Finding the strain along [010] under uniaxial stress that gives Sc2GaInO6 (Cm) a chosen mean nearest-neighbour distance

The aim is to find the strain along [010] under uniaxial stress at which Sc2GaInO6 (Cm) has a mean nearest-neighbour distance of 1.9935 Å, within 0.0008 Å. Method: PBE in the unnamed code. Runs are possible only at the following settings: -1.5, -0.75, 0, +0.75 and +1.5 %.

The search starts at 0 %, with a result of 1.9958 Å. That is too high, and one run does not show which way to go. A second run at -1.5 % gives 2.0109 Å.

The last step moved away from the target, so the search turns to +0.75 % on the other side. It gives 1.9931 Å. This is within the tolerance of the target, so the search ends. By interpolation, 1.9935 Å itself corresponds to about +0.639 %.